Determination of the strain along [010] under uniaxial stress at which TaNb3As2P2 (Cm) attains a specified volume per atom

For TaNb3As2P2 (Cm), the strain along [010] under uniaxial stress is to be found at which the volume per atom equals 16.91 Å³ within 0.01 Å³. Runs are made with PBE in CP2K 2026.2. The available settings are restricted to -2.4, -1.6, -0.8 and 0 %.

The search is begun at 0 %, where 16.95 Å³ is found.

So far the value is too high. It is known that stretching a crystal usually gives it more volume, and the search is therefore moved to -0.8 %, where 16.91 Å³ results. The result agrees with the target, 16.91 Å³, to within the tolerance. The search is therefore stopped.